# Finding the biaxial strain in the (0001) plane that gives ZnS (R3m) a target mean nearest-neighbour distance

At what biaxial strain in the (0001) plane does the mean nearest-neighbour distance of ZnS (R3m) reach 2.3076 Å, within 0.0020 Å? We answer this with PET-OMAD-S calculations in UPET. The settings open to us are limited to -3, -2, -1 and 0 %.

The first run, at 0 %, gives 2.3194 Å.

At this stage the value is too high. Given that stretching a crystal usually moves its atoms apart, the next setting is −1 %, at 2.3070 Å.

That meets the tolerance, and the search finishes after two runs.

Interpolated between the runs, −0.95 % would give 2.3076 Å exactly.